### Screening crystals of space group P2/m for a target minimum direct gap

To find a crystal among 11 crystals of space group P2/m with a minimum direct gap of 5.6 eV (within 0.2 eV), candidates were calculated one after another at the HSE06@PBE level using GPAW 26.7.0. Structural relaxation preceded these calculations and was done with PBEsol.

The mean atomic mass of each candidate, which was already known, is listed in the following table.

\begin{tabular}{lr}
\hline
candidate & mean atomic mass (u) \\
\hline
NaMgHCl2 & 23.84 \\
Pb6Te5Se & 163.35 \\
TaSbO5 & 54.67 \\
NaLaMg4Sb4 & 74.62 \\
Mg4ZnSnO6 & 31.44 \\
NaLaMg4As4 & 55.88 \\
NaLi2F3 & 15.64 \\
NaLaMg4Bi4 & 109.50 \\
NaLaMg4P4 & 38.30 \\
Si3GeO8 & 23.74 \\
BaCaMg4As4 & 57.43 \\
\hline
\end{tabular}

The choice among the candidates is guided by earlier results for crystals of space group P2/m, in which a higher mean atomic mass mostly came with a smaller minimum direct gap. For the first candidate, Si3GeO8, the calculation gives 5.9 eV. The value lies above the target, and the next candidate, Mg4ZnSnO6, has a higher mean atomic mass of 31.44 u. It yields 1.9 eV. The value lies below the target, and the next candidate, NaMgHCl2, has a lower mean atomic mass of 23.84 u. It yields 5.7 eV. As this value agrees with 5.6 eV within the tolerance, this is the crystal sought, and the search ends here.